The search described here concerns the pressure at which the lattice parameter b of H2C3S2 (P2_1/c) attains 3.55 Å, allowing a deviation of 0.02 Å. It relies on calculations with rVV10, run in VASP. For this purpose, computations are limited to the values 0, 1.5, 3, 4.5 and 6 GPa.

At 3 GPa, the first run produces a value of 3.67 Å.

The result so far is too high. The relation that pressure usually shortens the lattice parameters determines the side on which the search continues, and the calculation at 6 GPa yields 3.55 Å.

This value lies within the tolerance, and the search concludes.